**Finding the strain along [111] under uniaxial stress at which CsRbCd2F6 (Fm-3m) reaches a target transverse strain**

For CsRbCd2F6 (Fm-3m), we searched for the strain along [111] under uniaxial stress yielding a transverse strain of 0.8 % within 0.1 %, with each run calculated at the PW91 level in SIESTA. Runs can be carried out only at -2, -1, +1 and +2 %, with no intermediate settings.

At -1 %, the initial run returns 0.4 %. It is known that a crystal that is stretched in one direction usually shrinks across it. As the value reached so far is too low, the search moves to the side this points to, where -2 % gives 0.8 %. The result lies close enough to 0.8 % to fall within the tolerance, and no further runs are needed.